Here we search for the biaxial strain in the (001) plane that brings the band gap of TaSbO5 (Pm) to 1.78 eV within 0.03 eV, using PBEsol in VASP 6.6.1. Only -4.5, -3, -1.5 and 0 % can be chosen as settings for a run.

At 0 %, the starting point, the result is 1.26 eV. The first run used a setting at one end of the range, and its value came out too low. That leaves only settings on one side, so the next run uses -3 %, which gives 1.80 eV. Since this lies within the tolerance, we stop here.